A target surface energy among films with (110) faces that contain tungsten

This search covers 11 films with (110) faces that contain tungsten. The target is a surface energy of 2.665 J/m², within 0.030 J/m². EAM calculations in LAMMPS are run for one candidate at a time. Earlier calculations give the mean nearest-neighbour distance for every candidate. The following table lists them.

```
candidate     crystal structure    film  mean nearest-neighbour distance (Å)
TiW6(110)                  C2/m  13.0 Å                               2.7059
TiNiWMo(110)              F-43m   6.6 Å                               2.6489
TaW3(110)                 Fm-3m   9.0 Å                               2.7395
WMo3(110)                  Cmme   3.9 Å                               2.6193
AuW(110)              CsCl type   9.0 Å                               2.7809
W4Mo3(110)               I4/mmm   6.7 Å                               2.7092
WMo(110)                 P4/mmm   6.7 Å                               2.7135
Ta2W(110)                P4/mmm   9.2 Å                               2.7649
WMo6(110)                  C2/m  12.9 Å                               2.6948
TaW2Mo2(110)             I4/mmm   9.0 Å                               2.7157
Ta3WMo2(110)             P4/mmm   4.5 Å                               2.7204
```

Within films with (110) faces that contain tungsten, the mean nearest-neighbour distances and surface energies from earlier results mostly move in opposite directions. A larger mean nearest-neighbour distance thus points to a lower surface energy. This guides which candidate is tried next.

The first candidate is TaW3(110). Its surface energy comes out as 2.414 J/m². Too low, so we move to a smaller mean nearest-neighbour distance. The candidate is TaW2Mo2(110), at 2.7157 Å. The calculation yields 2.252 J/m². TaW2Mo2(110) does not follow the rule of thumb. Its result lies further from the target, so other factors besides mean nearest-neighbour distance matter. As the result falls short of the target, the next candidate has a smaller mean nearest-neighbour distance. This is WMo6(110), at 2.6948 Å, which gives 2.429 J/m². The target is estimated at a mean nearest-neighbour distance of about 2.6669 Å by a straight line through the last two points, and TiNiWMo(110), with 2.6489 Å, is the closest remaining choice. It gives 1.922 J/m². For TiNiWMo(110), the result went the wrong way. The mean nearest-neighbour distance alone does not determine the outcome. Since the result lies below the target, we turn to a crystal with a smaller mean nearest-neighbour distance, namely WMo3(110) (2.6193 Å), which yields 2.675 J/m². This crystal fulfils the target of 2.665 J/m². The search is complete.